I wanted to find the biaxial strain in the (0001) plane at which Ge (P6_3/mmc) has an in-plane stress of -4.43 GPa (tolerance 0.40 GPa), so I ran GPAW 26.7.0 with PBEsol at several settings. Runs are possible only at -2.4, -1.2, +1.2 and +2.4 %.

The first calculation was at -1.2 %. It came out at -2.19 GPa. The last result was too high, and since more stretching needs more tensile stress, -2.4 % was the sensible next setting. That run gave -4.46 GPa. This meets the target of -4.43 GPa within the tolerance, and I ended the search after two runs.